Among 15 crystals of two elements, one with a Debye temperature of 417.37 K (tolerance 10.00 K) is wanted. Candidates are calculated singly with PET-MAD-S 1.6 in UPET. For each candidate, the volume per atom is already known from previous calculations:

\begin{tabular}{lrr}
\hline
candidate & structure & volume per atom (Å³) \\
\hline
ZrC & rock salt & 13.2 \\
LuMg & WC type & 26.1 \\
PtRu9 & P-6m2 & 13.7 \\
RuGe & P2\_13 & 14.4 \\
SiGe & zinc blende & 21.4 \\
CuIr & WC type & 13.2 \\
SbO2 & fluorite & 12.2 \\
CdSb2 & Pna2\_1 & 35.7 \\
GaP & zinc blende & 20.2 \\
WMo6 & Fmmm & 15.8 \\
Si5Pb3 & Cm & 25.9 \\
LaSb & rock salt & 35.1 \\
ZnPt3 & Cu3Au type & 14.8 \\
Cu2O & Pn-3m & 12.7 \\
SnSe2 & Fd-3m & 27.0 \\
\hline
\end{tabular}

Among crystals of two elements, a larger volume per atom has mostly gone with a lower Debye temperature in earlier results. The search uses this to pick candidates.

We start with LaSb. Its Debye temperature comes out as 221.95 K. Since the value is too low, we choose Si5Pb3, whose volume per atom is smaller at 25.9 Å³. The result is 181.60 K. For Si5Pb3, the result moved the wrong way. The volume per atom is evidently not the only factor. Since the value is too low, we choose ZrC, whose volume per atom is smaller at 13.2 Å³. The result is 680.35 K. Joining the last two results by a straight line gives a volume per atom of about 19.9 Å³. GaP, with 20.2 Å³, is nearest among those left and yields 420.04 K. The search therefore ends here, with this crystal as the one sought.